The aim is to locate the biaxial strain in the plane normal to [001] for which Cu3N (Pm-3m) has a shortest interatomic distance of 1.848 Å, accurate to 0.003 Å, and unnamed-code calculations at the PBEsol level serve this purpose. Calculations are available only at -3, -2.4, -1.8, -1.2, -0.6 and 0 %, so the answer has to be drawn from these settings.

The first run, at -3 %, gives 1.826 Å. The result so far was too low, and since stretching a crystal usually moves its atoms apart, the next run used -1.8 %, which gave 1.849 Å.

As this result falls within the tolerance around the target of 1.848 Å, the search stopped at this point. Interpolated between the runs, the setting for a value of precisely 1.848 Å is about -1.852 %.